Selection of a crystal with a given density from crystals that contain boron

It is to be determined which of 11 crystals that contain boron reaches a density of 11.3 g/cm³, with a tolerance of 0.4 g/cm³. The calculations are run one candidate at a time in VASP, with PBE+D3(BJ).

Already available for all candidates is the mean atomic mass, as listed below.

```
candidate	structure	mean atomic mass (u)
BC	C2/m	11
BN	Cmcm	12
CePt3B	P4mm	147
HfB2	P6/mmm	67
BH8C2N	P-1	5
B12N11	Cm	12
CaB6	Pm-3m	15
CaBeBC	P3m1	18
BN	Cm	12
BN	C2/m	12
ZrB	P4/mmm	51
```

The candidates were chosen with the help of a trend seen in earlier results for crystals that contain boron: where the mean atomic mass is higher, the density is mostly higher as well. ZrB is calculated first, and its density comes out as 5.1 g/cm³. Too low a value is found, so the search moves to a higher mean atomic mass. For CePt3B, with 147 u, 15.3 g/cm³ is obtained. With the result above the target, HfB2 is calculated next, as its mean atomic mass of 67 u is lower. This yields 11.4 g/cm³. With this, the sought crystal is found, and no further candidates were calculated.